Which biaxial strain in the (001) plane brings the volume per atom of BaSrTi2O6 (Fm-3m) to 12.296 Å³? We accept anything within 0.020 Å³. To find out, we run rigid-ion Morse in LAMMPS. The catch is that runs exist for -4.5, -3, -1.5 and 0 % and for nothing in between.

The first run is at 0 %. It gives 12.463 Å³.

The value came out too high. What we know is that stretching a crystal usually gives it more volume. So −3 % is the sensible next step. It gives 12.145 Å³.

From a straight line through the last two runs, the target sits at roughly −1.6 %. Running at −1.5 %, the closest option, gives 12.297 Å³.

This is close enough to 12.296 Å³. We are done, after three runs.